Using MACE 0.3.16 and MACE-MPA-0, a series of runs was performed on AlN (wurtzite) to locate the share of Al replaced by Ga at which its volume per atom equals 11.323 Å³ within 0.050 Å³. Runs can be carried out at 0, 33.3, 66.7, 83.3 and 100 % and at no other settings.

At 83.3 %, the initial calculation yields 11.520 Å³. A second run at 33.3 % is needed to find the direction, since the value so far is too high. It returns 11.008 Å³. According to a straight line through the last two values, the target should be met at roughly 64 %. The run at 66.7 %, the nearest setting available, gives 11.353 Å³. This agrees with the target of 11.323 Å³ within the tolerance, and the search ends after three runs.

The runs described above are listed below in the order in which they were carried out.

| share replaced (%) | volume per atom (Å³) |
|---|---|
| 83.3 | 11.520 |
| 33.3 | 11.008 |
| 66.7 | 11.353 |